Using PBE in CP2K, I searched for the biaxial strain in the (11-20) plane at which MgCdSn2O6 (R3) has a density of 6.265 g/cm³, within 0.020 g/cm³. The answer has to come from runs at -2.4, -1.2, 0, +1.2 and +2.4 %, as I cannot run at any other setting.

I started at 0 %, which gives 6.081 g/cm³. So far the value is too low. Since stretching a crystal usually lowers its density, I moved to -2.4 %, which gives 6.276 g/cm³. This is within the tolerance, so I ended the search here.